### Searching crystals of space group R-3 for a given electronic permittivity

Here we look for a crystal among 8 crystals of space group R-3 with an electronic permittivity of 4.9, within 0.2, calculating the electronic permittivity with PBEsol in the unnamed plane-wave code candidate by candidate. The band gap of each candidate comes from earlier calculations and is collected in the following table.

| candidate | band gap (eV) |
|---|---|
| MgGeO3 | 3.919 |
| CdPtF6 | 2.198 |
| TiZnO3 | 3.071 |
| SrHfO3 | 4.549 |
| TaNbAg2O6 | 1.395 |
| MgTiO3 | 3.634 |
| AlGaS3 | 1.624 |
| La2AlInO6 | 4.147 |

In earlier results for crystals of space group R-3, the ones with a larger band gap mostly had a lower electronic permittivity. This serves as a guide for the search.

1. First up is SrHfO3, with a result of 3.9.
2. That is below the target. Next comes MgGeO3, with a smaller band gap of 3.919 eV, and it gives 3.7.
3. Against the rule of thumb, MgGeO3 ends up further from the target. Clearly the band gap is not the only thing that matters here, so the search continues. To bring the value up, a crystal with a smaller band gap is needed. TiZnO3, with a band gap of 3.071 eV, gives 5.9.
4. A straight line through the last two results puts the target at a band gap of about 3.456 eV. Of the candidates left, MgTiO3 comes nearest, at 3.634 eV, and gives 4.8.

That is close enough to 4.9, which makes this the crystal the search was after.